The question addressed was at what biaxial strain in the (001) plane the minimum direct gap of LiCl (rock salt) would be 9.06 eV, with a tolerance of 0.02 eV. It was answered by a series of G0W0@PBE calculations in ABINIT. The crystal structures had been relaxed beforehand with r2SCAN. The calculations were restricted to -2, -1, 0, +1 and +2 %, and no other settings were available.

The search began at 0 %, where the result was 9.11 eV. Being too high, the result called for a second run, since one run alone did not indicate the direction. At −2 %, the value was 9.18 eV. The last two results, joined by a straight line, pointed to roughly +1.4 %. Since +1 % was the nearest available setting, the run was made there, giving 9.03 eV. Between the neighbouring settings 0 % and +1 % the value passed the target of 9.06 eV, yet both results remained outside the tolerance. Setting +1 % gave the closest value, 9.03 eV, and a straight line through the two results reached the target near +0.6 %.